Among 15 crystals that contain selenium, the search looks for a density of 2.4 g/cm³, allowing 0.1 g/cm³. Each candidate is calculated separately with PBE in the unnamed code. Candidates, with their mean atomic mass as already known:

```
candidate           mean atomic mass (u)
Ge2Sb2Se (P2_1/m)                     94
Ge2SnSe3 (P-3m1)                      83
Sn3Se2 (P-3m1)                       103
YSe2 (R-3m)                           82
PbSe (zinc blende)                   143
PbSe (Fmm2)                          143
Ga2SeS2 (P4/mmm)                      57
HgSe2 (R-3m)                         120
AlSbSe4 (F-43m)                       77
CsSe (Fd-3m)                         106
Be2Se (I4/mmm)                        32
GeSn2Se3 (Immm)                       91
Si4Se3 (I4mm)                         50
Be3TeSe2 (I4mm)                       52
Be4Se3 (Cmmm)                         39
```

Previous results on crystals that contain selenium indicate that the density is mostly higher when the mean atomic mass is higher. This trend directs the search.

1. Run 1: Be4Se3, with a density of 3.4 g/cm³.
2. Above target, so the next candidate is Be2Se, with a lower mean atomic mass of 32 u. It gives 2.4 g/cm³.

The crystal meets the criterion, so no further candidate is needed. Total: two runs.